### Finding the biaxial strain in the (111) plane that gives AlFe3 (Fm-3m) its wanted density

For AlFe3 (Fm-3m), we search for the biaxial strain in the (111) plane that brings the density to 7.12 g/cm³, within 0.02 g/cm³. Each run uses PBEsol in the unnamed plane-wave code. The available runs use -2, -1, 0, +1 and +2 %, and nothing lies in between.

At +1 %, the first calculation yields 7.01 g/cm³. So far the value is too low. We know that stretching a crystal usually lowers its density. This points to 0 % as the next setting, and it yields 7.12 g/cm³. The result falls within the tolerance, which completes the search.